The aim is to identify, among 12 crystals of space group Pnma, one with a band gap of 1.29 eV (within 0.10 eV), calculating candidates one after another with rVV10 in the unnamed plane-wave code.

Earlier calculations provide the volume per atom of each candidate, as given in the table below.

| candidate | volume per atom (Å³) |
|---|---|
| GeS | 22.212 |
| Bi2Se3 | 29.612 |
| As2Se3 | 25.754 |
| GeTe | 29.143 |
| SnSO4 | 13.849 |
| BiBrO | 22.640 |
| H4CN2O | 8.109 |
| HgO | 17.069 |
| TeH4CN2 | 13.702 |
| Sb2Se3 | 28.858 |
| Se2C | 28.124 |
| BiSeBr | 30.723 |

Among crystals of space group Pnma, a larger volume per atom has mostly gone with a smaller band gap in earlier results, and the choice of candidates follows this trend. The first candidate is As2Se3, with a calculated band gap of 0.47 eV. Below target. Next is GeS, chosen for its smaller volume per atom (22.212 Å³), with the result 1.33 eV. Because this result lies within the tolerance, this crystal is the one sought, identified after two runs.